**Locating a crystal with a specified longitudinal speed of sound among crystals of space group I4/mmm**

The question was which of 12 crystals of space group I4/mmm had a longitudinal speed of sound of 5.6 km/s, within 0.2 km/s. The longitudinal speed of sound was calculated for one candidate at a time with PBE in GPAW. For each candidate, the mean nearest-neighbour distance from earlier calculations is collected in the table below.

```
candidate  mean nearest-neighbour distance (Å)
Sc2InN3                                   2.23
VAl3                                      2.67
Sn                                        3.31
Sr4Sb2O                                   2.87
NbW2                                      2.77
Sc2AlN3                                   2.10
TaSi2                                     2.69
HfAl3                                     2.79
TaAl3                                     2.73
BaO2                                      1.91
Sr4As2O                                   2.76
CsK3I2Br2                                 3.47
```

Among crystals of space group I4/mmm, earlier results had shown that a larger mean nearest-neighbour distance was mostly accompanied by a lower longitudinal speed of sound. I used this to choose the next candidate.

For the first candidate, TaAl3, the calculation gave a longitudinal speed of sound of 6.3 km/s. As the result lay above the target, HfAl3 was taken next for its larger mean nearest-neighbour distance of 2.79 Å, and it gave 5.9 km/s. The result was too high. A candidate with a larger mean nearest-neighbour distance was therefore chosen, Sr4Sb2O at 2.87 Å, and it gave 4.1 km/s. No candidate was found to meet the requirement. From the computed values and the search rule, the mean nearest-neighbour distance of the wanted crystal was expected to lie between 2.79 Å and 2.87 Å. None of the candidates not yet calculated fell there. The best result remained 5.9 km/s, obtained for HfAl3, after three runs in total.